Suppose we need a density of 6.96 g/cm³, within 0.10 g/cm³, and have 10 crystals of space group P4/nmm to choose from. Using rev-vdW-DF2 in Quantum ESPRESSO 7.5, we calculate the density of one candidate after another.

Here are the candidates with their known mean atomic mass:

```
candidate  mean atomic mass (u)
Fe3Se2S                      60
GeO                          44
BaGeCl4                      59
BaGeF4                       48
BaGeBr4                      88
SnPbF4                       67
Ta2Te                       163
Cd2TeSe                     108
GeSnO2                       56
BaPbF4                       70
```

Earlier results show a rule for crystals of space group P4/nmm: if the mean atomic mass is higher, the density is mostly higher too. The choice follows this rule. The calculation for BaGeBr4, the first candidate, gives 4.64 g/cm³. This lies below the target. A crystal with a higher mean atomic mass comes next, namely Cd2TeSe (108 u), and the result is 7.03 g/cm³. That is close enough to the target of 6.96 g/cm³, so this crystal is the answer.